Finding a target Debye temperature among crystals that contain indium

Among 12 crystals that contain indium, one with a Debye temperature of 226.66 K, within 4.00 K, was sought. Each candidate was calculated in turn with SevenNet-0 in SevenNet.

Known values of mean atomic mass for the candidates are listed below.

| candidate | structure | mean atomic mass (u) |
|---|---|---|
| GaIn3Sb4 | P-43m | 113 |
| InNiCuAg | Pmmm | 86 |
| InCu4Pd | F-43m | 79 |
| Mg2AlGaIn2O8 | Pm | 36 |
| In5As4P | I-4 | 90 |
| In3Sb2P | Imm2 | 103 |
| Cs2ScInF6 | Fm-3m | 54 |
| In2AsP | Pmn2_1 | 84 |
| AlIn2SbAs2 | P3m1 | 88 |
| GaIn5As2N4 | P31m | 71 |
| GaIn4As5 | Imm2 | 90 |
| Al3In3SbAs3P2 | P31m | 69 |

For crystals that contain indium, earlier results indicated that the Debye temperature is mostly lower where the mean atomic mass is higher. This was used to pick candidates. The search started from GaIn4As5, which gave 204.35 K. To raise the value, a lower mean atomic mass was needed. In2AsP, with a mean atomic mass of 84 u, came next and gave 233.03 K. The straight line through the two latest results met the target at a mean atomic mass of about 85 u, and InNiCuAg, at 86 u, was the nearest candidate left. It gave 229.20 K. With this, the crystal matching 226.66 K had been found, after three runs.